The task is to find the share of Si replaced by C for which the transverse speed of sound of Si (P6_3/mmc) equals 7.526 km/s, allowing 0.400 km/s. Runs are done with Tersoff in LAMMPS 22 Jul 2025. The available settings are 0, 25, 50, 75 and 100 %. No runs are possible between or beyond them.

First run at 100 %: 12.752 km/s. An end setting was used first and its value is too high. Only one side is left to search, and 50 % comes next, with 7.545 km/s. That meets the target of 7.526 km/s within tolerance. No further runs needed.